The search covers 13 crystals that contain nitrogen. Goal: a formation energy of −1.3280 eV/atom, within 0.0600 eV/atom. Each candidate is run separately with PBEsol in VASP 6.6.1.

For each candidate, earlier calculations have already given the volume per atom:

| candidate | structure | volume per atom (Å³) |
|---|---|---|
| GaBSbN | Pmn2_1 | 14.65 |
| GaIn3As2N2 | Pmm2 | 19.87 |
| MgAl2GeN4 | I-4 | 11.06 |
| AlGa4P2N3 | Cm | 14.32 |
| Al5GaN6 | P3m1 | 10.63 |
| Li4IN | R-3m | 15.25 |
| Ti3CrN4 | P-6m2 | 9.11 |
| ZrHfCrN3 | P3m1 | 10.47 |
| Ga5InSb5N | Pmm2 | 25.88 |
| In3SbN2 | P3m1 | 19.95 |
| HfSi5N8 | Pm | 11.42 |
| GaInSbN | Pm | 21.81 |
| HfCr3N4 | Cmmm | 9.35 |

In earlier results on crystals that contain nitrogen, volumes per atom and formation energies mostly rise together: a larger volume per atom, a higher formation energy. That guides the choice.

1. GaIn3As2N2 comes first, with a formation energy of 0.0435 eV/atom.
2. To bring the value down, the next candidate has a smaller volume per atom: Ti3CrN4 (9.11 Å³). It returns −1.3677 eV/atom.

That matches −1.3280 eV/atom within the tolerance, so this is the crystal.